The aim is to identify the pressure for which the density of Sn3PbTe4 (Pm-3m) equals 7.170 g/cm³ to within 0.040 g/cm³. This is addressed by calculations with VASP 6.6.1 at the MS1 level. Runs are possible at 0, 1.5, 3 and 6 GPa only, and no other settings were considered.

A first run at 3 GPa gives 7.369 g/cm³. Because pressure raises the density, and the current value is too high, the search was moved to 0 GPa. There, 6.934 g/cm³ was obtained. The last two runs define a straight line that meets the target near 1.6 GPa. The closest setting that can be used is 1.5 GPa, which gives 7.170 g/cm³. The result therefore agrees with the target of 7.170 g/cm³ within the tolerance, so no further runs were made. In total, three runs were required.